## Strain along [100] under uniaxial stress required for a given density in Ni3PtSi3Ge (Pm)

The strain along [100] under uniaxial stress at which Ni3PtSi3Ge (Pm) attains a density of 8.506 g/cm³, within 0.007 g/cm³, is sought through calculations with PBEsol in VASP 6.6.1. Results are available solely for -3, -1.5, 0, +1.5 and +3 %.

The first run, at 0 %, gives 8.465 g/cm³.

The result is too low, and because stretching a crystal usually lowers its density, the correction points toward -1.5 %. The run there gives 8.505 g/cm³. The result matches the target of 8.506 g/cm³ within the tolerance, so the search ends after two runs.